Finding the biaxial strain in the (001) plane at which SnTe (rock salt) reaches a given density

At which biaxial strain in the (001) plane does SnTe (rock salt) have a density of 6.22 g/cm³, within 0.04 g/cm³? The calculations below, done with PBE in Quantum ESPRESSO, answer this. We can only run the calculations at -3, -1.5, 0, +1.5 and +3 %.

Run one, at +3 %: 5.89 g/cm³.

The value so far is too low. Since stretching a crystal usually lowers its density, the next run was +1.5 %, which gave 6.06 g/cm³.

A linear estimate through the last two runs gives about +0.1 %. 0 % is the nearest setting there, with 6.24 g/cm³.

This lies within the tolerance of the target, which ends the search.